## Searching crystals that contain oxygen for a target mean nearest-neighbour distance

Goal: find, among 13 crystals that contain oxygen, a crystal whose mean nearest-neighbour distance is 2.257 Å within 0.030 Å. Calculations use PBE in Quantum ESPRESSO 7.5, one candidate at a time.

Known mean atomic mass for all candidates:

| candidate | mean atomic mass (u) |
|---|---|
| AlNO4 (P3_221) | 17.50 |
| Zr2SnPbO6 (Pmm2) | 60.44 |
| Sr2Cl2O (Cmmm) | 52.43 |
| Zr2NbO6 (P-3m1) | 41.26 |
| CdO (zinc blende) | 64.20 |
| TaNbH2O6 (R3) | 37.19 |
| TiSi2O6 (C222) | 22.23 |
| Cr2SiO4 (Fddd) | 28.01 |
| Mg2HfTiO6 (Fm-3m) | 37.10 |
| BaSn2PbO6 (P4/mmm) | 67.79 |
| Hf2NbO6 (P-3m1) | 60.65 |
| ZrTiO4 (P2/c) | 33.85 |
| Zn2P2O7 (C2/m) | 27.70 |

Earlier results for crystals that contain oxygen show that those with a higher mean atomic mass mostly have a larger mean nearest-neighbour distance. This guides the choice among the candidates.

Zr2SnPbO6 is calculated first and gives 2.127 Å.

Since this falls short, a candidate with a higher mean atomic mass is chosen: BaSn2PbO6 (67.79 u), which returns 2.242 Å.

This is the crystal we were looking for, so the search stops here.